The lattice parameter a of RuSb2 (Pnnm) should come to 6.0402 Å, within 0.0050 Å. The share of Sb replaced by Sn that achieves this is sought with PBE in VASP. At 0, 6.25, 12.5 and 25 % a run is possible, and at no other setting.

The first run, at 12.5 %, gives 6.0790 Å. That is too high. One run cannot show which way to go, so a second one follows at 0 %. It gives 6.0187 Å. The last two results, joined by a straight line, point to about 4.5 %. At 6.25 %, the closest setting, the value is 6.0420 Å. Here the search ends, since the result is within the tolerance.